## Exercise: finding a target band gap among crystals that contain sodium

The task is to find, among 8 crystals that contain sodium, one with a band gap of 2.484 eV within 0.100 eV. Candidates are calculated one after another using PBE in Elk 10.4.9. Structural relaxation was done beforehand, with LDA. The mean atomic mass needs no calculation, as it is known for all candidates. It is shown in the table below.

| candidate | structure | mean atomic mass (u) |
|---|---|---|
| Na3ClO | Pm-3m | 24.1 |
| NaSnP | P6_3mc | 57.6 |
| KNaH2 | P4/mmm | 16.0 |
| NaInO | P4/mmm | 51.3 |
| NaTaO3 | cubic perovskite | 50.4 |
| Na2MgCd | P6_3/mmc | 45.7 |
| NaCdP | P6_3mc | 55.5 |
| NaMgP | P6_3mc | 26.1 |

Previous work on crystals that contain sodium shows that a higher mean atomic mass mostly comes with a smaller band gap, which gives us a sensible order in which to try the candidates.

The search begins with NaSnP, for which the result is 0.613 eV. To bring the value up, we pick a crystal with a lower mean atomic mass: NaMgP, at 26.1 u. This gives 0.965 eV. This is too low, so the next candidate should have a lower mean atomic mass: KNaH2, with 16.0 u. It gives 2.487 eV. That is within the tolerance, so the search ends here after three runs.